Calculations with PET-OMAD-S in UPET are used to determine the pressure at which HfN (rock salt) attains an entropy at 298 K of 21.6 J/(K·mol of atoms), to within 0.1 J/(K·mol of atoms). The calculations, however, can be carried out only at the settings 0, 3, 6 and 12 GPa, and the answer must therefore be sought among these values.

A first calculation at 0 GPa yields 22.5 J/(K·mol of atoms).

The search began at an end of the available settings, where the result proved too high. With every remaining option on the opposite side, the natural next step was 3 GPa, and it produced 22.1 J/(K·mol of atoms).

The last two runs, joined by a straight line, suggest that the target is reached at about 6.8 GPa. We therefore take 6 GPa, the nearest setting, and obtain 21.6 J/(K·mol of atoms).

This lies within the tolerance, and the search ends here.

All of these calculations are gathered in the table that follows, in the order in which they were performed.

```
pressure (GPa)  entropy at 298 K (J/(K·mol of atoms))
0                                                22.5
3                                                22.1
6                                                21.6
```